Using vdW-DF-C09 in SIESTA, candidates among 13 crystals of space group P3m1 are calculated one by one until one has a maximum zone-centre phonon frequency without LO shift within 20.00 cm⁻¹ of 330.53 cm⁻¹. Earlier calculations give the following values of volume per atom for the candidates.

```
candidate   volume per atom (Å³)
MgCdSe2                   27.599
InBN2                     10.586
MgGeN2                    12.318
GaBP2                     16.006
Zn2TeSe                   25.279
Pb2TeSe                   38.983
MgCdS2                    24.059
Ge3C                      17.584
Ga2InSbAs2                27.266
PtSnSeS3                  21.171
GaInN2                    13.759
BSbP2                     17.906
AlGa2SbAs2                25.515
```

For crystals of space group P3m1, earlier results suggest that a larger volume per atom mostly comes with a lower maximum zone-centre phonon frequency without LO shift. The candidates are picked with this in mind.

Candidate one, MgGeN2, has a maximum zone-centre phonon frequency without LO shift of 785.89 cm⁻¹. To bring the value down, MgCdS2 is taken next, since its volume per atom is larger (24.059 Å³). The result is 338.72 cm⁻¹. That matches the target of 330.53 cm⁻¹, and the search stops after two runs.